Setting the density of states near the Fermi level of HfSn2SeS5 (single layer) by adjusting the share of S replaced by Te

The question here is at which share of S replaced by Te the density of states near the Fermi level of HfSn2SeS5 (single layer) reaches 0.257 states/eV per atom, to within 0.008 states/eV per atom. We answer it with PBEsol calculations in VASP. Only the settings 20, 60, 80 and 100 % are available for runs.

The first run, at 20 %, gives 0.164 states/eV per atom. The first run used the setting at one end of the range, and its value came out too low. That leaves only the settings on one side, so 80 % is tried next. It gives 0.303 states/eV per atom. From a straight line through the last two runs, the target should lie near 60 %. A run at 60 %, the nearest setting on offer, gives 0.259 states/eV per atom. This is within tolerance. The answer is 60 %, where the value is 0.259 states/eV per atom, found after three runs.